# Search over thickness of a film with (110) faces for a prescribed minimum direct gap of BAs (zinc blende)

The question is at which thickness of a film with (110) faces the minimum direct gap of BAs (zinc blende) equals 1.52 eV, to within 0.01 eV. It is answered by PBEsol calculations carried out in GPAW 26.7.0. Runs are available only at the following settings: 6.8, 10.1, 13.5 and 16.9 Å.

The initial calculation at 16.9 Å yields 1.45 eV. First run: boundary setting, value too low. Consequently only one direction is open. The next run, with 13.5 Å, returns 1.49 eV.

The change was in the right direction but too small. Continuing to 10.1 Å gives 1.53 eV. This meets the target within the tolerance, which concludes the search.